This search looks for the biaxial strain in the (0001) plane at which the mean nearest-neighbour distance of HfS2 (CdI2 type) equals 2.5347 Å, to within 0.0009 Å. All runs are done with PBE+D3(BJ) in GPAW 26.7.0. The available settings are -0.8, 0, +0.8 and +1.6 %, and no others can be run.

The first run, at 0 %, gives 2.5413 Å.
So far the result is too high. It is known that stretching a crystal usually moves its atoms apart. This points to −0.8 % as the next setting, which gives 2.5353 Å.
This is within the tolerance. The search is complete.